**Candidates among crystals that contain arsenic with a prescribed band gap**

Here the aim was a band gap of 1.339 eV, within 0.060 eV, among 12 crystals that contain arsenic. Each candidate was calculated in turn at the PBE+D3(BJ) level in CP2K. All calculations were performed on structures relaxed beforehand with PBEsol.

The mean atomic mass of each candidate is already known and listed below.

```
candidate    structure  mean atomic mass (u)
In5SbAs3P          R3m                 95.16
AlGa5As2P4          Cm                 54.11
GaInSbAs           R3m                 95.31
Zn2As2O7          C2/m                 35.69
Al4GaAs2P3          P1                 42.04
GaIn2As3         I-4m2                 87.35
Al2SbAs             Cm                 62.66
GaInAsP           Pmm2                 72.61
AlInAs2          P-6m2                 72.91
Al3AsP2           Imm2                 36.30
AlGa4As5           I-4                 68.05
Ag2As2Te3S3         Cm                 84.46
```

Among crystals that contain arsenic, a higher mean atomic mass has mostly gone with a smaller band gap in earlier results. The search was guided by this relation.

1. For AlGa4As5, the first candidate, the calculated band gap is 0.661 eV.
2. The result falls short of the target. Moving to a lower mean atomic mass, we calculated Al4GaAs2P3 (42.04 u) and obtained 1.590 eV.
3. From the last two results, a straight line meets the target at a mean atomic mass of roughly 49.07 u. Among those left, AlGa5As2P4 is nearest with 54.11 u, and its result is 1.356 eV.

With this result within the tolerance, the crystal meets the target of 1.339 eV, and no further candidates were examined.